In this part we want to find the share of In replaced by Al at which the volume per atom of In2BAs2P (I-4m2) reaches 19.751 Å³, within 0.100 Å³. To answer this we ran calculations with PBE in GPAW. The runs were limited to 0, 25, 50, 75 and 100 %, so no other settings were available to us.

At 25 %, the result is 21.741 Å³. The value is above the target, but from a single run we do not know in which direction to move. A second run at 75 % gives 20.105 Å³.

The direction was right but the step too short. At 100 %, further along, the result is 19.365 Å³. So the search ends without a match. The results for the neighbouring settings 75 % and 100 % bracket 19.751 Å³, but both are outside the tolerance. We report 75 %, which is closest with 20.105 Å³. A straight-line estimate between the two gives about 87 %.